**Finding the biaxial strain in the (0001) plane that gives GaAlAs2 (P3m1) a target band gap**

For GaAlAs2 (P3m1), the biaxial strain in the (0001) plane is changed until the band gap comes to 0.870 eV, within 0.030 eV. Method: PBEsol. Program: SIESTA 5.4.2. Relaxation of the structures was done earlier, with r2SCAN. Runs are available only at 0, +1.2, +2.4 and +3.6 %.

Starting at 0 % gives 1.000 eV.

The first run used the setting at the end of the range, and its value was too high. Only settings on one side remain. The next run uses +1.2 % and gives 0.875 eV.

That is close enough to 0.870 eV. Search done after two runs.